Using rVV10 in VASP 6.6.1, we calculate the density of states near the Fermi level of 12 crystals that contain niobium one by one until a value of 0.9 states/eV per atom, within 0.1 states/eV per atom, turns up.

We start from the mean nearest-neighbour distance of each candidate, known from earlier calculations:

| candidate | mean nearest-neighbour distance (Å) |
|---|---|
| NbSbTe4 (P-6m2) | 2.975 |
| ZrTaNb2N4 (P3m1) | 2.243 |
| ZrNbTe2S2 (P-6m2) | 2.745 |
| NbFeS4 (P-6m2) | 2.406 |
| NbMoTeSe3 (P3m1) | 2.644 |
| ZrNb2WN4 (P3m1) | 2.216 |
| NbSnTeSe3 (P3m1) | 2.769 |
| NbPtSe4 (P2/m) | 2.605 |
| NbVS4 (P-6m2) | 2.448 |
| TiNbN2 (P4/mmm) | 2.180 |
| Hf2TaNbN4 (Pmm2) | 2.249 |
| TaNbTeSe3 (P3m1) | 2.675 |

Earlier results for crystals that contain niobium show that those with a larger mean nearest-neighbour distance mostly have a higher density of states near the Fermi level. We use this to guide the choice.

We start with NbMoTeSe3. Its density of states near the Fermi level comes out as 0.6 states/eV per atom.

The result is below the target, which points to a crystal with a larger mean nearest-neighbour distance. For NbSbTe4, with a mean nearest-neighbour distance of 2.975 Å, the value obtained is 0.9 states/eV per atom.

This crystal meets the target, and the search ends after two runs.